Runs with PET-OMAD-S in UPET were carried out on LiNbO3 (R-3) to find the biaxial strain in the (0001) plane that gives a density of 4.555 g/cm³, within 0.008 g/cm³. Calculations can be carried out only at the following settings: -2.25, -1.5, -0.75 and 0 %.

A first run was made at 0 %, giving 4.452 g/cm³. The value obtained so far is too low. Since stretching a crystal usually lowers its density, the next run is made with −0.75 %, which gives 4.504 g/cm³.

A linear estimate from the last two runs places the target near −1.49 %. The closest available setting is −1.5 %, where 4.557 g/cm³ was obtained. This agrees with the target of 4.555 g/cm³ within the tolerance. The search is therefore completed, after three runs.